The pressure is varied until the calculated density of KNbO3 (R3m) comes within 0.01 g/cm³ of 4.84 g/cm³. All runs use PBEsol in VASP 6.6.1. Runs are restricted to the settings 0, 2, 4 and 6 GPa.

The initial run is made at 0 GPa and gives 4.66 g/cm³. At this stage the result was too low. It is known that pressure raises the density. Accordingly, the search moved to 2 GPa, where the calculated value was 4.72 g/cm³. A linear estimate from the last two runs places the target near 6.0 GPa. The closest available setting is 6 GPa, which gives 4.84 g/cm³. This result lies within the tolerance, and the search ended.